Choosing the share of C replaced by Si for a target mean nearest-neighbour distance in CN (Pnnm)

The task is to find the share of C replaced by Si at which the mean nearest-neighbour distance of CN (Pnnm) reaches 1.637 Å, within 0.020 Å. We answer this with PBEsol calculations in the unnamed plane-wave code. You can pick from 0, 25, 50, 75 and 100 %, and no other settings are possible for the runs.

Our starting point is 25 %, with a result of 1.485 Å.

The value is below the target, but from a single run we cannot tell the direction. A second run at 75 % gives 1.634 Å.

This is within the tolerance of the target, so the search stops here.